For TaNb3N4 (R-3m), the task is to tune the pressure until the volume per atom is 10.347 Å³, within 0.010 Å³. Each setting is calculated with PBEsol in the unnamed code. We can run the calculation at 0, 2.5, 5 and 7.5 GPa, but not at settings between these values.

The search begins at 0 GPa, with a result of 10.504 Å³. Our current value was too high. Physics helps here: pressure lowers the volume per atom. That fixes the side of the next setting, 5 GPa, and the run there gave 10.354 Å³. The value is within the tolerance, and we stopped the search at this point, after two runs in total.